**Biaxial strain in the (001) plane needed to reach a target in-plane stress in Cu3AsS4 (Pmn2_1)**

We look for the biaxial strain in the (001) plane at which the in-plane stress of Cu3AsS4 (Pmn2_1) equals 1.2 GPa, allowing a tolerance of 0.2 GPa. The answer comes from calculations with PBE in VASP. Keep in mind that runs exist only for -1.6, -0.8, +0.8 and +1.6 %, so the answer must be one of these settings.

Run one is made at -1.6 %. It gives -2.5 GPa.

Because more stretching needs more tensile stress, a result that is too low tells us which side to search on. The next run uses -0.8 % and gives -1.2 GPa.

Drawing a straight line through the last two points gives about +0.68 % for the target. The nearest setting we can use is +0.8 %. It gives 1.2 GPa.

That result is close enough to the target of 1.2 GPa, and no further runs are needed.

Each run mentioned above appears in the table below, listed in the order of execution.

```
strain (%)	in-plane stress (GPa)
-1.6	-2.5
-0.8	-1.2
0.8	1.2
```